Using PBE in CP2K, we look for the strain along the line at right angles to a shortest lattice vector under uniaxial stress that brings the work function of ZrSnSe4 (single layer) to 5.98 eV, within 0.01 eV. Keep in mind, though, that runs are possible at -2.4, -1.2, 0, +1.2 and +2.4 % and nowhere in between.

We start at 0 %, which gives 5.96 eV. That's below the target. Since one run can't tell us the direction, we add a run at +2.4 %, which gives 6.01 eV.

The linear estimate from the last two runs is about +1.0 %. We take +1.2 %, as close as we can get, which gives 5.98 eV. That result is within the tolerance, and the search ends.